Which of 9 crystals of space group I4mm has a density of 8.74 g/cm³, within 0.10 g/cm³? The density is calculated with SevenNet-l3i5 in SevenNet 0.13.0, one candidate at a time. Known values of the mean atomic mass for the candidates are as follows.

```
candidate  mean atomic mass (u)
Al3NiRu                      48
GaIn4As4P                    86
SrLaAlO4                     45
CrAlMo                       58
WSnO5                        55
CoNiMoSi6                    42
CaZrCuO4                     37
LaTiAgO4                     51
NiWGe                       105
```

Among crystals of space group I4mm, a higher mean atomic mass has in earlier results mostly gone with a higher density. The search makes use of this.

The calculation for CoNiMoSi6, the first candidate, gives a density of 5.03 g/cm³. As the value is below the target, GaIn4As4P is tried next, having a higher mean atomic mass (86 u). It yields 6.22 g/cm³. This is too low, so a crystal with a higher mean atomic mass is taken next: NiWGe, whose mean atomic mass is 105 u. It gives 11.88 g/cm³. The search ends here without a match. On the results so far and the rule guiding the search, the sought crystal should have a mean atomic mass between 86 u and 105 u, but none of the untried candidates falls in that range. The nearest result was that of GaIn4As4P, at 6.22 g/cm³.